Task: find the biaxial strain in the (100) plane at which the strain normal to the plane of Si2GeO6 (C222) reaches −2.961 %, within 0.300 %. Calculations with PBEsol in VASP answer this. Runs are possible only at -3, -1.5, +1.5 and +3 %.

The first run, at −3 %, gives 3.002 %. Current value: too high. It is known that a crystal that is stretched in a plane usually gets thinner across it. Accordingly, −1.5 % comes next and gives 1.485 %.

The last two results, joined by a straight line, point to about +2.9 %. At +3 %, the closest setting, the value is −2.924 %. Close enough to −2.961 %. The search stops after three runs.